Using VASP with RPBE, density is calculated candidate by candidate to find which of 14 crystals that contain boron reaches 4.28 g/cm³ within 0.30 g/cm³. For every candidate, mean atomic mass is known in advance:

| candidate | structure | mean atomic mass (u) |
|---|---|---|
| BBr2 | I4/mmm | 56.9 |
| TiB2 | P6/mmm | 23.2 |
| CaBeBC | P3m1 | 18.0 |
| MgB2 | cubic Laves | 15.3 |
| HfB2 | P6/mmm | 66.7 |
| CaB4 | I4/mmm | 16.7 |
| BN | wurtzite | 12.4 |
| CeRh3B2 | P6/mmm | 78.4 |
| ZrB | rock salt | 51.0 |
| BP | zinc blende | 20.9 |
| BN | zinc blende | 12.4 |
| ZrB2 | P6/mmm | 37.6 |
| BaZrB3 | cubic perovskite | 52.2 |
| ZrB | P4/mmm | 51.0 |

The choice of candidates relies on a trend from earlier results for crystals that contain boron: a higher mean atomic mass mostly goes with a higher density. The calculation for HfB2 comes first and returns 10.97 g/cm³. A lower mean atomic mass is needed, and BN (wurtzite) (12.4 u) is calculated next, returning 3.40 g/cm³. A straight line through the last two results puts the target at a mean atomic mass of about 18.7 u. Closest among those left is CaBeBC (18.0 u), which gives 2.38 g/cm³. This departure for CaBeBC shows that mean atomic mass does not fully determine the outcome. We continue with the remaining candidates. A higher mean atomic mass is needed, and ZrB2 (37.6 u) is calculated next, returning 5.98 g/cm³. Next comes TiB2, whose mean atomic mass of 23.2 u is closest to the linear estimate of 28.3 u. Its result is 4.41 g/cm³. With this, the crystal sought is found after five runs.